Identification of a crystal with a specified net spin moment per atom among films that contain fluorine

Among 8 films that contain fluorine, a crystal with a net spin moment per atom of 0.49 μB ± 0.01 μB is sought. Candidates are calculated one after another using Quantum ESPRESSO 7.5 at the PBE level. For each candidate, the mean nearest-neighbour distance has been obtained in earlier calculations. These values are listed here.

| candidate | crystal structure | film | mean nearest-neighbour distance (Å) |
|---|---|---|---|
| Rb2LiFeF6(11-20) | P-3m1 | 12.1 Å | 2.11 |
| LiFeF4(100) | Cmmm | 9.7 Å | 1.88 |
| Rb2KCrF6(110) | Fm-3m | 12.7 Å | 2.18 |
| AlFeF5(100) | Immm | 3.6 Å | 1.80 |
| Cs2TlFeF6(110) | Fm-3m | 9.9 Å | 2.25 |
| VBiN2F2(010) | Cmmm | 7.5 Å | 2.01 |
| CrCuF4(100) | Cmmm | 6.8 Å | 1.96 |
| MgNiF4(100) | Cmmm | 6.6 Å | 1.96 |

Earlier results for films that contain fluorine show that those with a larger mean nearest-neighbour distance mostly have a smaller net spin moment per atom. This is used to guide the choice of candidates.

The search begins with LiFeF4(100), giving 0.79 μB. As the last result is too high, Rb2LiFeF6(11-20), with a larger mean nearest-neighbour distance (2.11 Å), was calculated next and gave 0.50 μB. This crystal reproduces 0.49 μB within the tolerance and is therefore the one that was looked for.